At what share of Ge replaced by Sn does GeS2 (I-42d) arrive at an electronic permittivity of 5.03, give or take 0.01? The search below answers this with r2SCAN calculations in the unnamed plane-wave code. Runs are available at 0, 25, 50, 75 and 100 % and at no other settings.

Starting at 0 %, the calculation returns 5.31. The search began at the edge of the range, where the result turned out too high. That narrowed the options to settings on one side only, and the following run, with 50 %, gives 5.20. That moved in the right direction without quite getting there, and a run further on at 100 % gives 5.03. This result is close enough to the target of 5.03, and the search stops.